Search among crystals of space group Immm that contain palladium for a crystal with a given density

This search looked for a crystal among 8 crystals of space group Immm that contain palladium whose density was 10.957 g/cm³ to within 0.200 g/cm³. Each candidate was calculated separately with PET-MAD-S 1.6 in UPET 0.3.1.

Values of mean atomic mass, available in advance for all candidates, are listed here.

```
candidate,mean atomic mass (u)
Ag2Pd,107.39
VPd2,87.93
Pd2Mo,102.93
Ba2PdO3,71.51
NbPd2,101.92
Sr2PdO3,54.94
Ag2PdO2,70.83
AuPd2,136.60
```

Candidates were picked using a trend seen in earlier results for crystals of space group Immm that contain palladium, where those with a higher mean atomic mass mostly showed a higher density. For the first candidate, Ag2PdO2, the calculated density was 8.588 g/cm³. To bring the value up toward the target, VPd2 was taken next for its higher mean atomic mass of 87.93 u. The result was 10.363 g/cm³. The last two results, joined by a straight line, suggested a mean atomic mass of about 93.65 u. The next run was therefore for NbPd2, at 101.92 u, and gave 10.820 g/cm³. This crystal was within the tolerance of the target, and the search ended after three runs.